**Screening crystals of space group I4/m for a target formation energy**

This workflow searches 12 crystals of space group I4/m for a formation energy of 0.32 eV/atom, accepting results within 0.07 eV/atom. Each candidate is calculated in turn with PBE in VASP.

Each candidate's mean atomic mass has already been determined and is shown in the following table.

| candidate | mean atomic mass (u) |
|---|---|
| Nb5CN4 | 53.3 |
| HfNb4N5 | 62.0 |
| CrAu4 | 168.0 |
| Ta5Co4P4 | 97.3 |
| Sr2NbBiO6 | 57.3 |
| NiRu4Si10 | 49.6 |
| NaHo4Co10P10 | 63.3 |
| Ni4W5Sb4 | 126.2 |
| NbV4Pd4P4 | 65.1 |
| Sr2TiRuS6 | 51.7 |
| Er4MnSb2 | 138.2 |
| ZrTi4N5 | 35.3 |

The choice of candidate is guided by earlier results for crystals of space group I4/m: in these, the mean atomic mass and formation energy mostly rise together, so a higher mean atomic mass points to a higher formation energy.

The first candidate is Sr2TiRuS6, with a calculated formation energy of -1.18 eV/atom. Since the value is too low, Ni4W5Sb4 is tried next because of its higher mean atomic mass of 126.2 u. Its result is 0.32 eV/atom. As this falls within the tolerance, the search ends with this crystal after two runs.